**Identification of a crystal with a prescribed density among crystals that contain aluminium**

Among 15 crystals that contain aluminium, a crystal with a density of 1.806 g/cm³ within 0.200 g/cm³ is sought. The candidates are calculated one after another with r2SCAN in GPAW 26.7.0. The following table gives the mean atomic mass of every candidate, which is known in advance.

| candidate | structure | mean atomic mass (u) |
|---|---|---|
| Al2InSbAs2 | I-4m2 | 73.4 |
| AlGa2P2N | I-4m2 | 40.4 |
| LiAl | Fd-3m | 17.0 |
| ScAl3N4 | Pm-3m | 22.7 |
| GaAlAs2 | R3m | 61.6 |
| Al2InAs2P | Imm2 | 58.3 |
| SrAlP | P4/nmm | 48.5 |
| Al4NiCuRhRu | Pmm2 | 54.3 |
| TiAl6W | Cmmm | 49.2 |
| AlCuHg2Se4 | I-4 | 100.9 |
| AlCu2Ru | Heusler | 63.8 |
| Al6Cu2Ir | P2/m | 53.5 |
| AlAgSe2 | R3m | 73.2 |
| Al6Ga2As7P | Cm | 53.5 |
| Ga3AlN4 | Pm-3m | 36.5 |

In earlier results for crystals that contain aluminium, crystals with a higher mean atomic mass were mostly found to have a higher density, and this was taken into account in choosing the next candidate.

Calculation of SrAlP as the first candidate yields 2.954 g/cm³. The result lies above the target. Accordingly, Ga3AlN4, whose mean atomic mass of 36.5 u is lower, is calculated next and gives 6.586 g/cm³. The value for Ga3AlN4 does not follow the rule of thumb and lies further from the target. Other factors besides the mean atomic mass must therefore play a role, and the search goes on. To lower the result, a crystal with a lower mean atomic mass is selected: LiAl (17.0 u). Its calculation yields 1.754 g/cm³. This crystal meets the target within the tolerance and is thus the one being looked for.